The elastic constant C11 of crystals of three elements: locating a target value

We have 13 crystals of three elements. We look for one with an elastic constant C11 of 52.8 GPa, within 10.0 GPa. Each candidate is calculated separately with AM05, using VASP.

Start with what is known. Earlier calculations give the following mean nearest-neighbour distances for the candidates.

```json
[
  {"candidate": "HfTaC2 (P4/mmm)", "mean nearest-neighbour distance (Å)": 2.25},
  {"candidate": "HfPdGe (half-Heusler)", "mean nearest-neighbour distance (Å)": 2.62},
  {"candidate": "Cd2SeS (P-4m2)", "mean nearest-neighbour distance (Å)": 2.57},
  {"candidate": "SrMgO2 (P4/mmm)", "mean nearest-neighbour distance (Å)": 2.40},
  {"candidate": "La3ZrO (Pm-3m)", "mean nearest-neighbour distance (Å)": 2.71},
  {"candidate": "NaLiSe (half-Heusler)", "mean nearest-neighbour distance (Å)": 2.80},
  {"candidate": "BaSnO3 (cubic perovskite)", "mean nearest-neighbour distance (Å)": 2.24},
  {"candidate": "KLi2Sb (Heusler)", "mean nearest-neighbour distance (Å)": 3.10},
  {"candidate": "LiPd2Si (Heusler)", "mean nearest-neighbour distance (Å)": 2.54},
  {"candidate": "Be4Te3O (P-43m)", "mean nearest-neighbour distance (Å)": 2.03},
  {"candidate": "FeRu2Sn (Heusler)", "mean nearest-neighbour distance (Å)": 2.66},
  {"candidate": "CsSnI3 (cubic perovskite)", "mean nearest-neighbour distance (Å)": 3.37},
  {"candidate": "ThPtSn (half-Heusler)", "mean nearest-neighbour distance (Å)": 2.91}
]
```

Among crystals of three elements, a larger mean nearest-neighbour distance mostly goes with a lower elastic constant C11. This is known from earlier results, and it guides our choice. For Be4Te3O, the first candidate, we get 117.4 GPa. The result lies above the target. So we turn to HfTaC2, which has a larger mean nearest-neighbour distance of 2.25 Å. Its value is 582.5 GPa. For HfTaC2 the value moved the wrong way. The rule of thumb fails here. The mean nearest-neighbour distance alone does not decide the result. We continue. We are too high. A crystal with a larger mean nearest-neighbour distance should help. CsSnI3 has 3.37 Å and gives 38.8 GPa. The value falls short of the target. Next is KLi2Sb, with a smaller mean nearest-neighbour distance, namely 3.10 Å. The calculation gives 56.3 GPa. This crystal meets the target of 52.8 GPa. We stop after four runs.